I want to find the pressure at which K2AgSbCl6 (Fm-3m) has a minimum direct gap of 3.21 eV, to within 0.01 eV. The runs use GLLB-SC in GPAW. These calculations start from structures relaxed earlier with PBEsol. The calculations can be set up at 0, 1, 2 and 4 GPa, and at no other settings.

The first run, at 0 GPa, gives 3.27 eV. The starting point was the extreme setting, and the value it produced was too high. Because no setting lies further out, the remaining candidates are all on one side. Running 2 GPa gives 3.16 eV. Linearly, the last two runs point to about 1.1 GPa. The run at 1 GPa, as close as the settings allow, gives 3.21 eV. The result is within the tolerance, so no further runs are needed. The search took three runs in total.

The runs described so far are listed below in the order in which they were done.

```
pressure (GPa)  minimum direct gap (eV)
0                                  3.27
2                                  3.16
1                                  3.21
```